Crystals of space group P3m1 that contain sulfur: selection by minimum direct gap

This report covers a search among 9 crystals of space group P3m1 that contain sulfur for a minimum direct gap of 0.91 eV within 0.03 eV. Each candidate is calculated separately with PBE in VASP. Relaxation of the structures had been done separately with PBE+D3(BJ).

The table below gives the mean atomic mass of every candidate, known in advance.

```
candidate  mean atomic mass (u)
ScGaS3                     42.2
Sn2Se3S                    84.4
In2SeS                     85.2
Mo4Se7S                    80.7
Ga4SeS3                    56.8
WMoSeS3                    75.8
Mo4Se3S5                   65.1
Sn3Se5S                    87.0
WMo3Se5S3                  80.2
```

Among crystals of space group P3m1 that contain sulfur, a higher mean atomic mass has mostly gone with a smaller minimum direct gap in earlier results, and the search uses this to choose the next candidate.

The search begins with Sn3Se5S, for which the result is 0.80 eV.

The result is too low. Mo4Se7S, with a lower mean atomic mass (80.7 u), follows and gives 1.02 eV.

Fitting a straight line to the last two results gives a mean atomic mass near 83.8 u. Sn2Se3S, with 84.4 u, is closest among those left and returns 0.92 eV.

That matches the target of 0.91 eV, so this crystal is the one sought. The search is complete after three runs.